For VCo2MoSi2 (P-4m2), the lattice parameter c is to reach 5.462 Å, within 0.003 Å. The pressure needed for this is found with PBE calculations in Quantum ESPRESSO 7.5. Runs are available only at 0, 1.5, 3, 4.5 and 6 GPa.

Starting at 0 GPa, the value is 5.487 Å.

The result so far is too high. Since pressure usually shortens the lattice parameters, the next setting is 1.5 GPa. It gives 5.474 Å.

A straight line through the last two runs reaches the target at about 2.9 GPa. The nearest setting available is 3 GPa. It gives 5.461 Å.

That is within the tolerance, so no further run is needed.